Among 10 point defects in crystals that contain arsenic, the aim is a change in volume per atom of 0.6 % within 0.1 %. Candidates are calculated one after another with r2SCAN in VASP.

Earlier calculations give the following values of distance to the site's neighbours for the candidates.

```
candidate,crystal structure,defect,mean distance to neighbours (Å)
AlInAs2,P-4m2,"Zn-doped, cell of 32 atoms",2.47
Al6AsP5,Cm,"Ge-doped, cell of 36 atoms",2.44
In4AsP3,R3m,"Al-doped, cell of 32 atoms",2.42
Al4Sb3As,Amm2,"Pb-doped, cell of 32 atoms",2.89
Ga4BiAs3,Pmm2,16.7% Si,2.40
Al5SbAs2P2,Imm2,"Ge-doped, cell of 30 atoms",2.43
In6AsN5,R3,8.33% Ti,1.97
Ag3AsS4,P-43m,"Si-doped, cell of 32 atoms",2.13
AlAs,zinc blende,"In-doped, cell of 32 atoms",2.61
CdSnAs2,I-42d,"Pb-doped, cell of 32 atoms",2.71
```

Since earlier results for point defects in crystals that contain arsenic show a larger change in volume per atom mostly where the distance to the site's neighbours is larger, the candidates are chosen with this in mind.

1. The search begins with Ga4BiAs3 with 16.7% Si, which gives -1.0 %.
2. For Pb-doped CdSnAs2, chosen for its larger distance to the site's neighbours of 2.71 Å after a result that was too low, the calculation gives 0.7 %.

Since the result falls within the tolerance of the target, this crystal is the answer and the search ends.